Selection from crystals that contain germanium by volume per atom

Which of 12 crystals that contain germanium has a volume per atom of 15.396 Å³, within 0.600 Å³, is examined here with PBEsol in the unnamed plane-wave code, the volume per atom being calculated for one candidate at a time.

The following table gives the mean atomic mass of every candidate, which is known in advance.

| candidate | structure | mean atomic mass (u) |
|---|---|---|
| Cu2GeTe3 | Imm2 | 97 |
| VCo6Ge6 | P6/mmm | 65 |
| Mg3Si2GeP6 | C2 | 32 |
| ZrTiGe2 | P-6m2 | 71 |
| InGe | I-4m2 | 94 |
| Ni4SiGe | P-6m2 | 56 |
| Zn3GeO4 | P4/mmm | 42 |
| PdGe | NiAs type | 90 |
| LiAlGe | P4/nmm | 36 |
| Ge11Sn3 | R3m | 83 |
| Si3GeO8 | Pmm2 | 24 |
| Pd2SiGe | Pmc2_1 | 78 |

Earlier results for crystals that contain germanium show that those with a higher mean atomic mass mostly have a larger volume per atom. This trend was used to guide the choice of candidates.

The first candidate is Ni4SiGe, for which a volume per atom of 11.023 Å³ is obtained. To raise the result, a crystal with a higher mean atomic mass is selected: Pd2SiGe (78 u). Its calculation yields 15.187 Å³. This crystal is therefore the one that was sought, and the search was concluded after two runs.